### Finding the right band gap among crystals that contain zinc

Which of 11 crystals that contain zinc had a band gap of 0.337 eV, within 0.060 eV? The band gap was calculated for one candidate at a time with PBEsol in Quantum ESPRESSO. For each candidate, the formation energy was known from previous calculations. These values are collected in the following table.

| candidate | structure | formation energy (eV/atom) |
|---|---|---|
| Sc2Zn2CdO6 | R3m | -2.288 |
| Zn3BeTe4 | P3m1 | -0.353 |
| ZnPd | P4/mmm | -0.586 |
| Mn6ZnAlC2 | P4/mmm | -0.153 |
| MgZn6O7 | C2/m | -1.567 |
| MgZnCd2O4 | Cmc2_1 | -1.532 |
| ZnSiSbAs | C2 | -0.027 |
| ZnAu2SiS4 | I-42m | -0.336 |
| ScZn2GaIn2O8 | Pm | -1.988 |
| ZnAu | NiAs type | -0.116 |
| CaZnF4 | Cmmm | -3.083 |

The choice of candidates drew on a pattern seen earlier in crystals that contain zinc: where the formation energy was higher, the band gap was mostly smaller.

1. The first candidate was MgZn6O7, with a band gap of 1.214 eV.
2. The value was too high, pointing to a higher formation energy. The next candidate, Zn3BeTe4 with -0.353 eV/atom, gave 1.559 eV.
3. The value for Zn3BeTe4 ended up further from the target, so the formation energy evidently did not settle everything. The search proceeded. Since the value was above the target, ZnAu was tried next, with a higher formation energy of -0.116 eV/atom. The result was 0.000 eV.
4. A linear estimate from the last two results pointed to a formation energy of roughly -0.167 eV/atom. The closest candidate left was Mn6ZnAlC2 (-0.153 eV/atom), which gave 0.000 eV.
5. With the result too low, the next pick was ZnAu2SiS4, whose formation energy was lower at -0.336 eV/atom. It gave 0.293 eV.

The match was close enough to 0.337 eV, and the search among the crystals ended with this one.